**Strain along [010] under uniaxial stress as a handle on the transverse strain of Hf4Ti3N7 (C2/m)**

Using r2SCAN in VASP, we vary the strain along [010] under uniaxial stress for Hf4Ti3N7 (C2/m) until its transverse strain comes to 0.232 %, within 0.050 %. The set of possible settings is limited to -2, -1, +1 and +2 %.

Starting at +2 %, we get −0.510 %. So far the result is too low, and a crystal that is stretched in one direction usually shrinks across it. That points to +1 % as the next setting. It gives −0.250 %.

A straight line through the last two runs reaches the target at about −0.9 %. The nearest available setting is −1 %, which gives 0.251 %. The run at −1 % gives 0.251 %, which meets the target of 0.232 %. This took three runs.